**Searching crystals of space group P3m1 for a wanted maximum zone-centre phonon frequency without LO shift**

I want to find which of 13 crystals of space group P3m1 has a maximum zone-centre phonon frequency without LO shift of 1023.1 cm⁻¹, within 30.0 cm⁻¹. I calculate the maximum zone-centre phonon frequency without LO shift for one candidate at a time with PBE in SIESTA 5.4.2.

I list the known mean atomic mass of every candidate here:

```
candidate  mean atomic mass (u)
GaAuO2                     74.7
Ga2PN                      46.1
Si2GeSn                    61.9
Cd2SeS                     84.0
SrGaSiH                    46.6
AlTlAsP                    84.3
MgSiN2                     20.1
MgZnO2                     30.4
ZnHgTeSe                  118.1
VWCO                       65.7
MgCdNF                     42.4
Al3SbAs2                   58.8
ScInN2                     46.9
```

From what I have seen before for crystals of space group P3m1, the maximum zone-centre phonon frequency without LO shift tends to fall as the mean atomic mass rises. I pick candidates on that basis.

1. I started with VWCO and got 804.0 cm⁻¹.
2. The result is below the target, so I picked Ga2PN, with a lower mean atomic mass of 46.1 u. Result: 536.2 cm⁻¹.
3. I expected Ga2PN to come closer, but it moved away. The mean atomic mass does not tell the whole story. To bring the value up I chose MgSiN2, whose mean atomic mass of 20.1 u is lower. Its result is 1023.6 cm⁻¹.

That matches 1023.1 cm⁻¹ within tolerance, so I have my crystal.